Search over pressure for a target density in ZnSe (zinc blende)

Task: find the pressure at which the density of ZnSe (zinc blende) reaches 5.33 g/cm³, within 0.01 g/cm³. Calculations use PBE in VASP 6.6.1. No settings other than 0, 1, 2 and 3 GPa can be run.

The first run, at 0 GPa, gives 5.08 g/cm³. The result so far is too low, and pressure raises the density. On that basis the search continues with 2 GPa, which returns 5.25 g/cm³. A straight line through the last two runs reaches the target at about 2.9 GPa. The nearest available setting, 3 GPa, gives 5.32 g/cm³. That meets the target of 5.33 g/cm³ within the set tolerance, so no further runs are needed.